Among 14 crystals that contain silver, one is sought whose formation energy equals 0.3631 eV/atom to within 0.0700 eV/atom. Calculations with PBE in SIESTA 5.4.2 are made for a single candidate at a time.

The mean atomic mass is already known for every candidate and is listed below.

```
candidate       structure  mean atomic mass (u)
Mg2Ag5               C2/m                  84.0
Al2CuAgSe4             Pc                  67.7
LaAgO3             P6_3cm                  59.0
Li2Ag                 R3m                  40.6
Ag2As2TeSe2S3          Cm                  74.7
InAg2Sn              Cmmm                 112.3
Ag2F            CdI2 type                  78.2
Ag2Ir3Ru5            Cmmm                 129.8
AgPt3          Cu3Au type                 173.3
Ca2AgBiO4          Pmc2_1                  57.6
Ag2As2PBr          Pmn2_1                  79.4
MnAgAsS3               Cc                  55.7
AlAg3          Cu3Au type                  87.6
Al4Ni3Ag             Cmmm                  49.0
```

The choice is guided by earlier results for crystals that contain silver, in which a higher mean atomic mass usually accompanies a higher formation energy.

Starting with Al2CuAgSe4 gives a formation energy of -0.5934 eV/atom.

The result lies below the target. The next choice, Ag2Ir3Ru5, has a higher mean atomic mass of 129.8 u and gives 0.3943 eV/atom.

With this the search is complete after two runs: this is the crystal required.